## Si3GeO8 (P2/m): the biaxial strain in the (001) plane that gives the wanted mean nearest-neighbour distance

For Si3GeO8 (P2/m), the biaxial strain in the (001) plane giving a mean nearest-neighbour distance of 1.815 Å (within 0.002 Å) is determined by a series of PET-OMat-S runs in UPET. Calculations are available for -1, 0, +1 and +2 % only.

A first run at +1 % gives 1.811 Å.

So far the value is too low. +2 % is tried next, since stretching a crystal usually moves its atoms apart. It gives 1.820 Å.

No available setting gives a value within the tolerance. The target of 1.815 Å lies between the results for +1 % and +2 %, which are neighbours. Of these, +1 % is closer, at 1.811 Å, and a linear estimate places the target at about +1.4 %.